Goal: find the biaxial strain in the (0001) plane at which the density of Zn7Se3S4 (R3m) reaches 4.655 g/cm³, within 0.006 g/cm³. Calculated with Stillinger-Weber in LAMMPS 22 Jul 2025. The available settings are -0.75, 0, +0.75 and +1.5 %. Nothing in between can be run.

Run 1, at 0 %, gives 4.618 g/cm³. Value too low at this point. Stretching a crystal usually lowers its density, so we try -0.75 % next. The run gives 4.657 g/cm³.

Close enough to 4.655 g/cm³. Search done after two runs. Interpolating between runs, exactly 4.655 g/cm³ would come at about -0.712 %.